# Selection by volume per atom within a set of crystals of space group P4/mmm that contain chlorine

This search covers 11 crystals of space group P4/mmm that contain chlorine. The target is a volume per atom of 29.08 Å³, within 0.40 Å³. PET-MAD-S 1.6 calculations in UPET 0.3.1 are run for one candidate at a time.

For every candidate, the mean atomic mass is known in advance. It is listed below.

| candidate | mean atomic mass (u) |
|---|---|
| Cs4WSnCl12 | 70.0 |
| Cs2AuAsCl6 | 75.0 |
| BaNa4S2Cl2 | 40.5 |
| K2ClF | 33.2 |
| CsRbCl2 | 72.3 |
| K2PtCl4 | 59.3 |
| Cu4BrCl3 | 55.1 |
| SrLi4Se2Cl2 | 38.2 |
| Rb2PdCl4 | 59.9 |
| Cs2PdCl4 | 73.4 |
| Cs2GeSnCl6 | 67.0 |

For crystals of space group P4/mmm that contain chlorine, earlier results link the mean atomic mass and the volume per atom. Where the mean atomic mass is higher, the volume per atom is mostly larger. This guides the selection.

1. The first candidate is Cs4WSnCl12. Its volume per atom comes out as 30.79 Å³.
2. The result exceeds the target. So we choose Rb2PdCl4, whose mean atomic mass is lower at 59.9 u. Its result is 32.38 Å³.
3. The result for Rb2PdCl4 runs against the rule. Clearly mean atomic mass is not the only factor. With the result too high, Cu4BrCl3 is selected for its lower mean atomic mass (55.1 u). Its calculated value is 16.82 Å³.
4. The target is estimated at a mean atomic mass of about 58.9 u by a straight line through the last two points, and K2PtCl4, with 59.3 u, is the closest remaining choice. It gives 28.92 Å³.

This crystal fulfils the target of 29.08 Å³. The search is complete.